The question is which biaxial strain in the (001) plane brings the band gap of SnCO4 (Cc) to 2.34 eV, within 0.01 eV. Calculations with PBEsol in Quantum ESPRESSO answer it. The available settings are -2, -1, 0, +1 and +2 %. No others can be run.

At −2 %, the first result is 2.37 eV. The first setting lay at the edge of the range. The resulting value was too high. The search could only continue in one direction. It continued with 0 %. The value there is 2.31 eV. A straight line through the last two runs reaches the target near −1.0 %. The nearest available setting is −1 %. It gives 2.34 eV. This meets the target of 2.34 eV within the tolerance. The search stops after three runs.